Which of 8 crystals of space group P3m1 has a density of 6.2 g/cm³, within 0.1 g/cm³? The density was calculated for one candidate at a time with revPBE in ABINIT. For every candidate, the mean atomic mass is known beforehand and given below.

| candidate | mean atomic mass (u) |
|---|---|
| MgSnN2 | 43 |
| YGaN2 | 47 |
| MgGeN2 | 31 |
| MgSiN2 | 20 |
| GaInN2 | 53 |
| Si3Sn | 51 |
| ScGaN2 | 36 |
| GaAlN2 | 31 |

In earlier results for crystals of space group P3m1, crystals with a higher mean atomic mass have mostly shown a higher density. This observation is used to choose among the candidates.

For ScGaN2, the first candidate, the calculated density is 4.4 g/cm³.

To raise the result, a candidate with a higher mean atomic mass is needed. GaInN2, at 53 u, gives 6.2 g/cm³.

This is the crystal that was looked for, and the search concludes after two runs.